Question: at which share of Zr replaced by Nb does the lattice parameter a of ZrO2 (Pca2_1) reach 5.3096 Å, within 0.0030 Å? Answered with PET-OMat-S calculations in UPET. The available settings are 0, 6.25, 12.5 and 25 %, and no runs can be made at other values.

The first run, at 12.5 %, gives 5.2868 Å. This is too low, but one point gives no direction. Trying 6.25 %, which gives 5.3022 Å. The last step moved toward the target but fell short, so 0 % is next. It gives 5.3153 Å. The search ends without a match. 0 % and 6.25 % are neighbours among the available settings, and their results bracket 5.3096 Å without either falling within the tolerance. Closest is 0 %, with 5.3153 Å. Linear interpolation puts the target at about 2.7 %.

The full set of runs follows, in order of execution.

\begin{tabular}{lr}
\hline
share replaced (\%) & a (Å) \\
\hline
12.5 & 5.2868 \\
6.25 & 5.3022 \\
0 & 5.3153 \\
\hline
\end{tabular}